The search concerns Zn3HgSeS3 (P3m1) and asks which strain along [1-100] under uniaxial stress brings its volume per atom to 22.01 Å³, within 0.01 Å³. The answer is obtained from Stillinger-Weber calculations in LAMMPS. Calculations are available only at 0, +1, +2 and +3 %.

The first run, at 0 %, gives 21.89 Å³. Stretching a crystal usually gives it more volume, as is known. As the value so far is too low, the search continues with +2 %, which produces 22.04 Å³. As the target falls between the values obtained at 0 % and +2 %, an intermediate run is made at +1 %. The result is 21.97 Å³. The target of 22.01 Å³ lies between the results for +1 % and +2 %, which are neighbouring settings, but neither result is within the tolerance. The closer of the two is +2 %, with 22.04 Å³. Linear interpolation between the two results reaches the target at about +1.6 %.